Worked example: tuning the volume per atom of HgSe (zinc blende) through the pressure

Using UPET 0.3.1 and PET-MAD-S 1.6, we search for the pressure at which HgSe (zinc blende) reaches a volume per atom of 29.2 Å³ within 0.1 Å³. Calculations are available only at the following settings: 0, 0.5, 1 and 2 GPa.

We begin at 0 GPa and obtain 29.8 Å³. So far the result is too high. We know that pressure lowers the volume per atom. Following that, the next run uses 1 GPa and yields 29.2 Å³. With 29.2 Å³ at 1 GPa, the target is met. In total, two runs were needed.